At which pressure does the minimum direct gap of NaInCl4 (R-3m) reach 2.810 eV, within 0.020 eV? We answer this with revTPSS calculations in VASP. Structures used here come from earlier relaxations with PBEsol. The setting can take the values 0, 1.5, 3 and 4.5 GPa, and runs at intermediate settings are not possible.

We start at 4.5 GPa and obtain 3.011 eV.

Run one was made at the edge of the available settings. Its value was too high, which leaves settings on one side only. Setting 3 GPa comes next and gives 2.917 eV.

A straight line through the last two runs reaches the target at about 1.3 GPa. The nearest available setting is 1.5 GPa, which gives 2.812 eV.

That meets the target of 2.810 eV within the tolerance. The search ends after three runs.